Which of 11 gold-doped crystals has a change in volume per atom of -3.010 %, within 0.200 %? I calculate the change in volume per atom with PET-OMat-S in UPET 0.3.1, one candidate at a time. The table gives the distance to the site's neighbours of each candidate, taken from earlier calculations.

| candidate | crystal structure | defect | mean distance to neighbours (Å) |
|---|---|---|---|
| PbF2 | Pnma | Au-doped, cell of 24 atoms | 2.5552 |
| Nb2O5 | C2/c | Au-doped, cell of 42 atoms | 2.0255 |
| CoNi2Si6 | P-3m1 | Au-doped, cell of 36 atoms | 2.5090 |
| Al2CuPt | P4mm | Au-doped, cell of 32 atoms | 2.7712 |
| Fe2PtRu | P4/mmm | Au-doped, cell of 32 atoms | 2.7239 |
| Sb | R-3m | Au-doped, cell of 32 atoms | 3.0074 |
| TiPd2 | I4/mmm | Au-doped, cell of 27 atoms | 2.9381 |
| RuMo | WC type | Au-doped, cell of 36 atoms | 2.8037 |
| Mg2ZnO3 | C2/m | Au-doped, cell of 36 atoms | 2.3041 |
| Li6ZnCd | R-3m | Au-doped, cell of 32 atoms | 2.9265 |
| Al2Cu | antifluorite | Au-doped, cell of 24 atoms | 2.6055 |

In earlier results for gold-doped crystals, the change in volume per atom mostly went down when the distance to the site's neighbours went up. This guides the search.

For Au-doped Li6ZnCd, the first candidate, the change in volume per atom comes out as -1.620 %.

The result is above the target. Next is Au-doped Sb, with a larger distance to the site's neighbours of 3.0074 Å, which gives -3.052 %.

This crystal meets the target, and I end the search.